Finding a crystal with a target mean nearest-neighbour distance among crystals that contain phosphorus

Among 15 crystals that contain phosphorus, I look for a mean nearest-neighbour distance of 2.47 Å within 0.03 Å. Each candidate is calculated in turn with rev-vdW-DF2 in VASP 6.6.1.

For guidance, the table below gives the known mean atomic mass of each candidate.

| candidate | structure | mean atomic mass (u) |
|---|---|---|
| Ga2PN | P-6m2 | 46 |
| BP | P6_3/mmc | 21 |
| InB3P2N2 | P-6m2 | 30 |
| SiSnP2 | R3m | 52 |
| ScInPCl | P4mm | 57 |
| PtSnP2Se6 | C2 | 85 |
| MgP2H8 | P-3m1 | 9 |
| Mn2PCl | P4mm | 44 |
| Ga4P | P-43m | 62 |
| NiPTe3 | C2/m | 94 |
| Mn2P2Se3S3 | Cm | 50 |
| Ga8P3N5 | P3m1 | 45 |
| CrPCl | P3m1 | 39 |
| Ga2In2SbP3 | P3m1 | 73 |
| Mo3AsP2 | P-62c | 71 |

I guide the selection by a trend seen in earlier results for crystals that contain phosphorus: a higher mean atomic mass mostly comes with a larger mean nearest-neighbour distance.

I start with CrPCl, whose mean nearest-neighbour distance comes out as 2.35 Å. Since the value is too low, the next candidate should have a higher mean atomic mass. I take Mn2P2Se3S3 (50 u), which yields 2.20 Å. With Mn2P2Se3S3, the value moved away from the target. Evidently the mean atomic mass is not the only factor at play. With the result below the target, I move to Mo3AsP2, whose mean atomic mass of 71 u is higher. The calculation gives 2.47 Å. This crystal matches the target of 2.47 Å within the tolerance, so it is the one I was looking for. The search took three runs.